The aim of this part was to find the thickness of a film with (001) faces at which the mean nearest-neighbour distance of InN (rock salt) reached 2.3089 Å, within 0.0005 Å. To answer this, calculations were run with PBEsol in Quantum ESPRESSO 7.5. Because runs were possible at 7, 11.6, 16.3 and 20.9 Å only, the search was restricted to this set of settings.

The first run, at 20.9 Å, gave 2.3114 Å.

The value from the first run was too high, and that run had been made at one end of the range of settings. This left only settings on one side, and of these 16.3 Å was run next, giving 2.3091 Å. This met the target of 2.3089 Å within the tolerance, so the search was complete.